The longitudinal speed of sound of crystals of space group P-3m1: a targeted search

The question is which of 14 crystals of space group P-3m1 has a longitudinal speed of sound of 2.606 km/s, within 0.200 km/s. We calculate the longitudinal speed of sound for one candidate at a time, with PBEsol in VASP 6.6.1.

We begin from values obtained in earlier calculations. The volume per atom of each candidate is shown below.

```
candidate,volume per atom (Å³)
Cs3Br2Cl,36.9
NaLi2LaBi2,25.2
Si3C,14.5
Y3Mg2In,26.0
Li2MgAg3,16.0
ScAlCu2O4,11.3
Gd2O3,13.9
Al3Co2Ir,12.1
Ca2MgSe3,23.6
Cd2SnS3,21.0
Ga2PbH2,15.0
YScAl2O6,11.0
SrCa2Se3,26.8
NaLi2LaP2,18.6
```

The choice is guided by earlier results for crystals of space group P-3m1. In those, crystals with a larger volume per atom mostly show a lower longitudinal speed of sound.

For Ca2MgSe3, the first candidate, the longitudinal speed of sound is 5.063 km/s. That is too high, so a crystal with a larger volume per atom is next: Cs3Br2Cl, with a volume per atom of 36.9 Å³. It gives 2.562 km/s. The search is complete: this is the crystal we were after, found after two runs.